Selecting one of the films that contain gallium by its ionisation energy

This search goes through 12 films that contain gallium to find an ionisation energy of 10.144 eV within 0.090 eV. The calculations use LDA in CP2K 2026.2, one candidate at a time. Structure relaxation had been done separately with r2SCAN.

The table below gives the band gap of each candidate. All values come from earlier calculations.

| candidate | crystal structure | film | band gap (eV) |
|---|---|---|---|
| AlGaAsP(11-20) | P3m1 | 5.9 Å | 1.001 |
| AlGa2As3(11-20) | P3m1 | 8.0 Å | 1.057 |
| Al2Ga2GeO8(001) | C2/m | 22.9 Å | 1.442 |
| AlGa3P2N2(010) | Cm | 8.8 Å | 1.341 |
| Ga3In2SbAs4(11-20) | R3m | 6.3 Å | 0.344 |
| ScGa3C3(11-20) | P-6m2 | 6.9 Å | 0.301 |
| Al3Ga2Sb5(11-20) | R3m | 8.7 Å | 0.724 |
| GaAlN2(11-20) | R3m | 7.8 Å | 1.873 |
| GaInF6(11-20) | R-3 | 5.2 Å | 3.657 |
| Ga2In3P5(100) | C2 | 9.0 Å | 1.053 |
| Al5GaN6(10-10) | P31m | 9.4 Å | 2.896 |
| Al2GaInN4(010) | Cm | 6.5 Å | 1.598 |

Earlier results are available for films that contain gallium. They show that the ionisation energy mostly rises with the band gap, so a larger band gap points to a higher ionisation energy. This guides the selection.

Starting with Ga3In2SbAs4(11-20), the result is 5.033 eV. This result is too low, so the next candidate should have a larger band gap. It is GaInF6(11-20), with a band gap of 3.657 eV, and gives 10.130 eV. The result agrees with the target of 10.144 eV within the tolerance. This crystal is the one looked for.